I search 11 oxygen-doped crystals that contain nitrogen for a substitution energy of −0.87 eV, within 0.09 eV. Each candidate gets its own PBE calculation in Quantum ESPRESSO. The distance to the site's neighbours of each candidate is known from earlier calculations and appears in the table below.

```
candidate  crystal structure                     defect  mean distance to neighbours (Å)
Sc2InN3                P-3m1  O-doped, cell of 24 atoms                             2.34
GaN                 wurtzite  O-doped, cell of 36 atoms                             2.05
NbN                NiAs type  O-doped, cell of 36 atoms                             2.25
Sr2BrN                  R-3m  O-doped, cell of 28 atoms                             2.68
BN                  wurtzite  O-doped, cell of 36 atoms                             1.68
Ta6CN2                 P-31m  O-doped, cell of 27 atoms                             2.21
Ti4CN3                P4/mmm  O-doped, cell of 32 atoms                             2.23
Zr2Hf2CN3               R-3m  O-doped, cell of 32 atoms                             2.38
YSc4N5                  R-3m  O-doped, cell of 30 atoms                             2.33
ZrTi3N4                 Cmmm  O-doped, cell of 32 atoms                             2.27
HfTiN2                P4/mmm  O-doped, cell of 32 atoms                             2.30
```

For oxygen-doped crystals that contain nitrogen, earlier results show the substitution energy mostly falling as the distance to the site's neighbours rises. I use this to pick the next candidate. My first calculation is for O-doped HfTiN2 and gives −1.26 eV. That is too low, so I take a crystal with a smaller distance to the site's neighbours next: O-doped NbN, whose distance to the site's neighbours is 2.25 Å. It gives −0.79 eV. It falls within the tolerance, so this crystal is the one, found after two runs.